Finding the biaxial strain in the (001) plane that gives MgTi2O5 (Cmcm) a chosen volume per atom

For MgTi2O5 (Cmcm), the volume per atom should reach 11.87 Å³, give or take 0.01 Å³. The setting varied is the biaxial strain in the (001) plane, and each run uses rigid-ion Morse in LAMMPS. Runs are available only at the following settings: 0, +0.5, +1 and +1.5 %.

The search starts at 0 %, which gives 11.65 Å³. The value so far is too low. Since stretching a crystal usually gives it more volume, the next setting to try is +1 %, and it gives 11.80 Å³. A linear estimate from the last two runs points to about +1.47 %. The run is made at +1.5 %, the nearest available setting, and yields 11.87 Å³. This is close enough to 11.87 Å³, so no further runs are needed.